Solution: a crystal among crystals that contain silver with a set density of states near the Fermi level

Problem: find a crystal among 8 crystals that contain silver with a density of states near the Fermi level of 0.42 states/eV per atom, within 0.03 states/eV per atom. Method: calculate the density of states near the Fermi level with PBEsol in ABINIT, candidate by candidate. Before these calculations, the structures had been relaxed with PBE.

Below, each candidate is listed with its mean atomic mass, which is known beforehand.

```
candidate   structure  mean atomic mass (u)
AgAu             R-3m                   152
AgMo             Cmmm                   102
InAg        CsCl type                   111
AgAu          WC type                   152
Ti3Ag      Cu3Au type                    63
CoAg          WC type                    83
Ag4SbAs          P4mm                   105
AgAu        CsCl type                   152
```

For crystals that contain silver, earlier results show that mean atomic mass and density of states near the Fermi level mostly move in opposite directions: a higher mean atomic mass usually means a lower density of states near the Fermi level. The choice follows from this.

We begin with AgAu (R-3m). Its density of states near the Fermi level comes out as 0.29 states/eV per atom.

To bring the value up, we pick a crystal whose mean atomic mass is lower: InAg, at 111 u. The result is 0.39 states/eV per atom.

This is the crystal we were looking for, so the search ends here.